**Locating a prescribed minimum direct gap among crystals of three elements**

Task: among 10 crystals of three elements, find one with a minimum direct gap of 10.47 eV (tolerance 0.30 eV). Method: PBE0@PBE, in GPAW, one candidate per run. Structures: relaxed with PBEsol before these calculations. Already available for all candidates is the mean atomic mass:

| candidate | structure | mean atomic mass (u) |
|---|---|---|
| MgSn2O5 | Cmcm | 42.71 |
| Ba3B2As4 | P2_12_12_1 | 81.48 |
| Li2ZrF6 | P-31m | 24.34 |
| Li8GeO6 | R-3 | 14.94 |
| Ba2SnO4 | I4/mmm | 65.34 |
| ZrHfO4 | P-4m2 | 55.62 |
| SnSiO4 | P6_3mc | 35.13 |
| NaPF6 | R-3 | 20.99 |
| NaSrAs | P-62m | 61.84 |
| Ga2SnO4 | Ama2 | 46.02 |

Trend for crystals of three elements from earlier results: higher mean atomic mass, mostly smaller minimum direct gap. The candidates are chosen accordingly.

Starting with Ba3B2As4, the minimum direct gap comes out as 2.68 eV. Since the last result is too low, the next candidate has a lower mean atomic mass: NaPF6, at 20.99 u, giving 10.70 eV. This meets the target of 10.47 eV, so the search ends with this crystal.